The question is at which biaxial strain in the (10-10) plane the in-plane stress of BaZnCO3F2 (P6_3/m) reaches 2.848 GPa, within 0.300 GPa. Calculations with PBEsol in Quantum ESPRESSO answer it. Runs are available only at the following settings: -3, -1.5, +1.5 and +3 %.

Run one is at -1.5 %. It gives -1.739 GPa. The result up to now is too low. The relevant fact is that more stretching needs more tensile stress. This points toward +3 %. At +3 % the value is 2.691 GPa. This lies within the tolerance, and the search ends.